For V2GaC (P6_3/mmc), which biaxial strain in the (0001) plane brings the volume per atom to 11.95 Å³, within 0.02 Å³? We calculate it with r2SCAN, using VASP. Any run has to use one of -1, 0, +1 and +2 %. Settings in between are not available.

The first run, at 0 %, gives 11.81 Å³. We are too low at the moment. We know that stretching a crystal usually gives it more volume. That points to +2 %, which gives 12.09 Å³. A linear estimate through the last two runs points to about +1.0 %. We run the nearest setting, +1 %, and obtain 11.95 Å³. That is within the tolerance, so the search stops here.